**Density of La2In8Ir (P4/mmm) as a function of biaxial strain in the (001) plane**

Which biaxial strain in the (001) plane brings the density of La2In8Ir (P4/mmm) to 8.112 g/cm³? We accept results within 0.007 g/cm³. Each run is done with the chgnet package at the CHGNet 0.3.0 level. Only the settings 0, +1.2, +2.4 and +3.6 % are available for runs.

Run 1 is at +2.4 % and gives 8.031 g/cm³. The search stands at a value that is too low. It is known that stretching a crystal usually lowers its density. Following that, the next setting is 0 %. It gives 8.113 g/cm³. This value is close enough to the target of 8.112 g/cm³. The search took two runs.